## Picking a crystal by its ionisation energy: a look at films that contain phosphorus

Here the goal is an ionisation energy of 5.986 eV, to within 0.060 eV, and the candidates are 12 films that contain phosphorus. Using HSE06@PBE in GPAW 26.7.0, we calculate them one at a time. The atomic positions and cell shapes come from an earlier relaxation with LDA.

Previous calculations provide a starting point: the band gap of each candidate, shown here.

| candidate | crystal structure | film | band gap (eV) |
|---|---|---|---|
| Ga2AsP(11-20) | R3m | 5.8 Å | 0.8 |
| NaSnP(11-20) | P6_3mc | 5.8 Å | 1.5 |
| Ba2PCl(11-20) | R-3m | 9.1 Å | 1.8 |
| AlP(10-10) | wurtzite | 16.6 Å | 2.6 |
| InP(10-10) | wurtzite | 3.6 Å | 2.5 |
| Al4As3P(10-10) | – | 14 Å, P at the surface | 2.3 |
| Al3As2P(100) | I-4m2 | 7.9 Å | 1.9 |
| Os2P2NCl(010) | Pc | 5.6 Å | 0.7 |
| Al3AsP2(100) | Imm2 | 3.9 Å | 3.0 |
| GaP(11-20) | wurtzite | 7.6 Å | 2.4 |
| GaAlP2(11-20) | P3m1 | 5.7 Å | 1.9 |
| Al2AsP(11-20) | P3m1 | 9.8 Å | 2.4 |

For films that contain phosphorus, earlier results show that band gap and ionisation energy tend to rise together: a larger band gap mostly means a higher ionisation energy. We use this to pick the next candidate. Our first calculation, for Ba2PCl(11-20), gives 3.401 eV. The result is below the target, so we turn to a crystal with a larger band gap, namely Al3AsP2(100) (3.0 eV), which gives 6.392 eV. Drawing a straight line through the last two points suggests a band gap of roughly 2.8 eV. The nearest remaining candidate is AlP(10-10) (2.6 eV), which gives 6.134 eV. The value lies above the target. A crystal with a smaller band gap should help, so GaP(11-20) (2.4 eV) is next, giving 5.962 eV. With this result, the search is over: this is the crystal we wanted, found after four runs.